# Finding the biaxial strain in the (010) plane at which ScGaO3 (C2/m) reaches a target volume per atom

At which biaxial strain in the (010) plane the volume per atom of ScGaO3 (C2/m) comes to 12.167 Å³, within 0.040 Å³, is settled here by calculations with PET-OMat-S in UPET. Only the settings -2.4, -1.2, 0, +1.2 and +2.4 % were available for the runs.

The first run, at +2.4 %, gives 12.619 Å³. It is known that stretching a crystal usually gives it more volume. With the present value too high, the next run therefore uses +1.2 %, which yields 12.399 Å³.

A straight line through the last two runs reaches the target at about −0.1 %. The nearest available setting is 0 %, and it gives 12.187 Å³. This is within the tolerance, so the search ends here.